**The thickness of a film with (11-20) faces at which ZrTiN2 (R-3m) attains a given surface energy**

The thickness of a film with (11-20) faces is sought at which ZrTiN2 (R-3m) has a surface energy of 2.914 J/m², within 0.010 J/m², using calculations with r2SCAN in VASP 6.6.1. No settings other than 4.7, 6.2, 7.8 and 9.3 Å were accessible to the calculations.

The search starts at 9.3 Å, which gives 2.710 J/m². The first run, at the extreme end of the available settings, gives a value below the target, so only the settings on one side remain. The next is 6.2 Å, which gives 2.829 J/m².

The direction was right but the step too small, so 4.7 Å is tried next, giving 2.914 J/m². The search thus ends after three runs, the target of 2.914 J/m² being met within the tolerance.